A formation energy of -3.161 eV/atom, within 0.100 eV/atom, is sought among 13 crystals that contain lanthanum. Candidates are calculated one after another with PBEsol in VASP.

For each candidate, the mean nearest-neighbour distance was calculated earlier. These values appear below.

| candidate | structure | mean nearest-neighbour distance (Å) |
|---|---|---|
| LaCeH4 | R-3m | 2.348 |
| La2MnCdO6 | R-3 | 2.025 |
| La2MnCoSi2 | P-4m2 | 2.545 |
| La2VPtO6 | P4/mmm | 2.121 |
| LaAgTeO | P3m1 | 2.427 |
| LaTe | rock salt | 3.195 |
| La2FeO4 | Fmmm | 2.128 |
| La3GeI5 | P-1 | 3.014 |
| RbKLa2Mg4O8 | I4/mmm | 2.202 |
| LaAu3 | P6_3/mmc | 2.961 |
| NaLiLa2Hf4O12 | P1 | 2.109 |
| LaLuAl2O6 | Pm | 1.942 |
| Ba3La2S6 | I4/mmm | 2.793 |

Earlier results for crystals that contain lanthanum suggest a rule. A larger mean nearest-neighbour distance mostly comes with a higher formation energy. Candidates were chosen with this in mind.

1. First, LaTe is tried. It gives a formation energy of -1.605 eV/atom.
2. The result is above the target. So the next candidate has a smaller mean nearest-neighbour distance: La2MnCoSi2, at 2.545 Å. It gives -0.629 eV/atom.
3. Contrary to the rule of thumb, La2MnCoSi2 gives a result further from the target. The mean nearest-neighbour distance does not account for everything. The search continues. Being too high, this points towards a smaller mean nearest-neighbour distance. The candidate LaLuAl2O6, with a mean nearest-neighbour distance of 1.942 Å, gives -3.146 eV/atom.

This is the crystal that was looked for. No further crystals were checked.